# A search among crystals that contain molybdenum for a given effective hole mass

An effective hole mass of 0.82 mₑ, within 0.03 mₑ, is to be found among 13 crystals that contain molybdenum. Calculations with PBE+D3(BJ) in VASP are carried out for one candidate at a time.

Values of the minimum direct gap are available from earlier calculations for all candidates and are summarised in the following table.

```
candidate     structure  minimum direct gap (eV)
Mo2TeSe2S            Cm                     0.87
Mo3Te2Se3S           Cm                     1.18
W3MoSe2S6          P3m1                     1.13
Mo2TeSeS2            Cm                     1.24
MoTeSe             C2/m                     0.94
Mo2TeSe2S        P2_1/m                     1.19
WMoTeSe3         Pmn2_1                     0.90
WMoO4             P-6m2                     1.29
WMoTe2SeS        Pmn2_1                     0.74
MoSeS              C2/m                     1.34
WMo3Te2Se3S3         Pm                     0.79
WMoTeSe3           C2/m                     1.01
TaReMo2S8          Imm2                     1.50
```

In earlier results for crystals that contain molybdenum, the effective hole mass mostly falls as the minimum direct gap rises, a larger minimum direct gap going with a smaller effective hole mass. This trend guides the selection.

The first candidate is Mo2TeSe2S (P2_1/m), for which an effective hole mass of 1.14 mₑ is obtained.

Since the value exceeds the target, a candidate with a larger minimum direct gap is chosen, namely WMoO4 (1.29 eV). The calculation yields 0.49 mₑ.

A linear estimate from the last two results puts the target at a minimum direct gap of about 1.24 eV. The closest remaining candidate is Mo2TeSeS2 (1.24 eV), for which 0.84 mₑ is obtained.

Since this value lies within the tolerance, the crystal is identified as the one that was sought, three runs having been made in all.